We seek, among 8 crystals that contain nitrogen, a crystal whose Debye temperature equals 631.0 K to within 20.0 K, calculating the Debye temperature of each candidate in turn with the unnamed plane-wave code using PBEsol.

The following table records the mean atomic mass, already known for every candidate.

| candidate | mean atomic mass (u) |
|---|---|
| CdWN2 (P6_3/mmc) | 81.1 |
| NbN (I4_1md) | 53.5 |
| HfSiN2O (Cc) | 50.1 |
| TiWN (P3m1) | 81.9 |
| TiInN2 (P4/nmm) | 47.7 |
| In5AsP3N (R3m) | 75.6 |
| Ti2RuC2N (P-3m1) | 39.1 |
| YSc2Al2N5 (R-3m) | 30.3 |

Since earlier results for crystals that contain nitrogen show that those with a higher mean atomic mass mostly have a lower Debye temperature, the mean atomic mass of each candidate offered a guide to where its Debye temperature would lie.

The first candidate is HfSiN2O, whose Debye temperature comes out as 414.3 K. Since the target is undershot, the next candidate is YSc2Al2N5, whose mean atomic mass is lower at 30.3 u, and it returns 800.2 K. A straight line through the last two points indicates a mean atomic mass of about 39.0 u, and Ti2RuC2N, whose mean atomic mass of 39.1 u is the nearest among the rest, returns 687.6 K. Joining the last two results by a straight line suggests a mean atomic mass near 43.5 u. The nearest remaining candidate is TiInN2, with 47.7 u, for which the result is 634.5 K. This crystal is therefore the one that was sought, and the search ended there.